# Target in-plane stress of Cd3Te2S (Cm): search over biaxial strain in the (001) plane

At which biaxial strain in the (001) plane does the in-plane stress of Cd3Te2S (Cm) reach 0.92 GPa, within 0.20 GPa? This is determined by calculations with r2SCAN in VASP 6.6.1. No settings other than -2.4, -1.2, +1.2 and +2.4 % were considered in the calculations.

The value obtained in the first run, at -1.2 %, is -0.86 GPa. The next run used +2.4 %, which gave 1.71 GPa. This setting was chosen on the side indicated by physics, since more stretching needs more tensile stress and the preceding value was too low. The target is estimated at about +1.3 % by a straight line through the two latest runs. The nearest setting that can be used is +1.2 %, and it gives 0.87 GPa. The target 0.92 GPa is thereby reached within the tolerance, and no further runs were made.